**Searching crystals of space group R-3m that contain hydrogen for a wanted density**

The task is to find which of 14 crystals of space group R-3m that contain hydrogen has a density of 4.346 g/cm³, within 0.200 g/cm³. For this, the density of one candidate after another is calculated with PBE, using VASP.

The table below gives the known mean atomic mass of all candidates.

```
candidate  mean atomic mass (u)
LaScH4                     31.3
Sr2HN                      47.6
LiHF2                      11.5
ZrVH4                      24.4
Al3GaH12                   10.2
LaScH6                     23.7
Ba2HN                      72.4
HfVH4                      38.9
AlGa3H12                   15.5
PtPbH6                     51.0
NaInH4                     23.6
CuBiH4                     46.1
CsRbH2                     55.1
Ni2H                       39.5
```

The choice of candidates can be guided by earlier results for crystals of space group R-3m that contain hydrogen. In those, the density was mostly higher when the mean atomic mass was higher. The calculation is first made for HfVH4, giving 8.431 g/cm³. A lower mean atomic mass should bring the value down, so LiHF2 is chosen, with 11.5 u. Its result is 2.171 g/cm³. By a linear estimate through the last two points, a mean atomic mass of about 21.0 u would be needed. Of the candidates not yet calculated, NaInH4 comes nearest, at 23.6 u, and its result is 3.382 g/cm³. A straight line through the last two results puts the target at a mean atomic mass of about 33.2 u. Of the remaining candidates, LaScH4 comes nearest, with 31.3 u, and gives 4.348 g/cm³. This result lies within the tolerance, and the search among the crystals is stopped here after four runs.